This search runs through 9 crystals of space group Pm-3m, one PBEsol+D4 calculation in VASP at a time, until a density of 12.58 g/cm³, within 0.30 g/cm³, turns up.

The mean atomic mass of every candidate is already known, as the table below lists.

| candidate | mean atomic mass (u) |
|---|---|
| Ce3CoBr3 | 103 |
| Hf | 178 |
| Se | 79 |
| Ga | 70 |
| K | 39 |
| Au | 197 |
| As | 75 |
| Sr3SnO | 80 |
| Sb | 122 |

Earlier data on crystals of space group Pm-3m suggest that the mean atomic mass and the density rise together: a higher mean atomic mass mostly comes with a higher density. The choice of candidates follows this.

1. The first candidate is Ga, and its density comes out at 6.41 g/cm³.
2. To raise the value, we try Sb, with a mean atomic mass of 122 u, which is higher. It returns 7.16 g/cm³.
3. The result falls short. The next candidate, Hf, has a higher mean atomic mass of 178 u and yields 12.63 g/cm³.

This crystal fits the target, and the search finishes after three runs.